Problem: which of the 9 crystals that contain copper has a minimum direct gap of 0.81 eV, to within 0.03 eV? The minimum direct gap is calculated with LDA in CP2K, one candidate at a time. The geometries used here come from relaxations with PBE.

Known values of mean atomic mass for the candidates:

| candidate | mean atomic mass (u) |
|---|---|
| Cu3AgO2 (R-3m) | 55.1 |
| GaInCu2O4 (Pmma) | 47.0 |
| GaCuSeS (Cc) | 61.1 |
| Cu3Ag3N2 (P-4m2) | 67.8 |
| ScInCu2O4 (P-3m1) | 43.9 |
| Cu2HgI4 (I-42m) | 119.3 |
| Al4InCuS8 (R3m) | 38.8 |
| MgTiCu2O4 (C2/m) | 32.9 |
| AlInCu2O4 (P-3m1) | 41.6 |

Among crystals that contain copper, a higher mean atomic mass has mostly gone with a smaller minimum direct gap in earlier results, and we use this to choose.

We begin with GaCuSeS, which gives 0.17 eV. The value is too low. Moving to a lower mean atomic mass, MgTiCu2O4 (32.9 u) gives 0.82 eV. This is the crystal we were looking for, so the search ends here.